This search goes through 10 crystals that contain oxygen to find one whose density is 4.98 g/cm³, within 0.06 g/cm³. Candidates are run one at a time with MACE-MPA-0 in MACE.

Each candidate's mean atomic mass is known in advance. The values are:

| candidate | mean atomic mass (u) |
|---|---|
| ZnCuO2 (P-4m2) | 40.2 |
| BaSrTiRuO6 (P4_2/mmc) | 47.0 |
| KLaZr2O6 (Pmm2) | 45.6 |
| TiSi3O8 (P-43m) | 21.7 |
| LaLuSc2O6 (P-3m1) | 50.0 |
| HfO2 (P3_121) | 70.2 |
| MgRh2O4 (spinel) | 42.0 |
| Ti2Ge3SnO9 (P4/mmm) | 38.4 |
| HfSi3O8 (R3m) | 32.6 |
| ZrHf2TaO8 (C222) | 63.1 |

Earlier results for crystals that contain oxygen show that those with a higher mean atomic mass mostly have a higher density. This guides which candidate to try next.

Our first calculation, for BaSrTiRuO6, gives a density of 6.05 g/cm³. That is too high, so the next candidate has a lower mean atomic mass: HfSi3O8, with 32.6 u. It gives 2.70 g/cm³. The linear estimate from the last two results is a mean atomic mass of about 42.4 u. We take MgRh2O4, the nearest candidate left with 42.0 u, and obtain 6.01 g/cm³. A linear estimate based on the last two results points to a mean atomic mass of about 39.1 u. The nearest candidate still available is Ti2Ge3SnO9, with 38.4 u. It gives 5.20 g/cm³. For a target of 4.98 g/cm³, the results so far and the search rule place the required mean atomic mass between 32.6 u and 38.4 u. None of the candidates not yet tried has a mean atomic mass in that window, so the search ends without a match after four runs. The best result was 5.20 g/cm³, found for Ti2Ge3SnO9.